We want the biaxial strain in the (10-10) plane at which ZnSiN2 (P3m1) has a Poisson's ratio of 0.2664, give or take 0.0020. The runs below use PBEsol in Quantum ESPRESSO 7.5. Only the following settings are available for the runs: -1, 0, +1 and +2 %.

Starting at 0 %, the run gives 0.2816. Too high, but a single run doesn't show the trend. A second run at +1 % gives 0.2673. That meets the target within the tolerance, and the search ends here.